**A search over thickness of a hydrogen-capped film with (010) faces for the wanted minimum direct gap of Si7Sn (Cmm2)**

The goal is a minimum direct gap of 1.7 eV for Si7Sn (Cmm2), within 0.1 eV. We look for the thickness of a hydrogen-capped film with (010) faces that gives it. The runs use PBEsol in VASP 6.6.1. The catch is that runs exist for 4.8, 9.5, 14.3 and 19 Å and for nothing in between.

First try: 14.3 Å. That gives 0.4 eV. Too low. With only one point, the direction is unclear. A second run at 9.5 Å gives 0.7 eV. Right direction, too small a step. We push on to 4.8 Å. The result is 1.6 eV. That is close enough to the target. The search took three runs.